Which of 11 crystals of space group Cm has a formation energy of -0.142 eV/atom, within 0.020 eV/atom? The formation energy is calculated for one candidate at a time with PBEsol+D3 in SIESTA. The following table gives the volume per atom of the candidates. The values come from earlier calculations.

| candidate | volume per atom (Å³) |
|---|---|
| AlGa4As4P | 22.263 |
| In3Se2S | 27.442 |
| In2PN | 20.079 |
| In3AsP2 | 26.296 |
| Al2PN | 14.720 |
| Ga6PN5 | 12.638 |
| GaAlAs2 | 22.872 |
| CdHg2Te3 | 33.709 |
| Sb4Se3S3 | 24.607 |
| Al2GaIn3N6 | 13.042 |
| In6SbAs2P3 | 27.573 |

Earlier results for crystals of space group Cm show that those with a larger volume per atom mostly have a higher formation energy. This trend guides the choice of the next candidate.

Starting with In3AsP2, we obtain -0.198 eV/atom. The next candidate, In6SbAs2P3, has a larger volume per atom of 27.573 Å³, since the last result was too low. It gives -0.154 eV/atom. The result falls within the tolerance around the target. This crystal is therefore the one looked for, found after two runs.